## Biaxial strain in the (001) plane as a control parameter for the volume per atom of ZrHfN2 (P4/mmm)

The aim was to identify the biaxial strain in the (001) plane at which ZrHfN2 (P4/mmm) has a volume per atom of 12.10 Å³, within 0.03 Å³. To this end, PBE calculations were carried out with Quantum ESPRESSO 7.5. Only the settings 0, +1, +2 and +3 % could be sampled in the calculations.

A value of 11.92 Å³ resulted from the initial run at 0 %. The value obtained so far was too low. Since stretching a crystal usually gives it more volume, the search moved to +2 %, which gave 12.31 Å³. A linear estimate from the previous two runs suggests +0.9 %. Accordingly, +1 % was chosen as the nearest available setting, yielding 12.11 Å³. Agreement within the tolerance was thereby reached after three runs, and the search was ended.